### Which of the crystals of space group P2/m that contain sulfur has the wanted lattice parameter b

Which of 10 crystals of space group P2/m that contain sulfur has a lattice parameter b of 3.64 Å, within 0.03 Å? Calculations in GPAW 26.7.0 with PBEsol answer this, one candidate after another. For every candidate, the mean atomic mass is known beforehand. The following table gives it.

| candidate | mean atomic mass (u) |
|---|---|
| ZnReS4 | 63.3 |
| Pb6SeS5 | 123.5 |
| CdGeSn4Se3S3 | 82.7 |
| Sn3SeS2 | 83.2 |
| MnCr3S4 | 42.4 |
| Mg2ZnCd3S6 | 53.6 |
| FeSeS | 55.6 |
| Zn4Te2SeS | 78.5 |
| Nb4MnC2S4 | 52.6 |
| Zn3SeS2 | 56.5 |

Among crystals of space group P2/m that contain sulfur, a higher mean atomic mass mostly goes with a larger lattice parameter b. Earlier results show this. We use it to choose the next candidate.

1. First, CdGeSn4Se3S3 is calculated. Its lattice parameter b is 4.06 Å.
2. The value is too high. We therefore choose a crystal with a lower mean atomic mass. That crystal is Nb4MnC2S4, with 52.6 u. It gives 3.26 Å.
3. The last two results define a straight line. That line reaches the target at a mean atomic mass of about 66.9 u. Of the candidates left, ZnReS4 is nearest (63.3 u). It yields 3.65 Å.

This crystal meets the target within the tolerance. No further candidates are needed.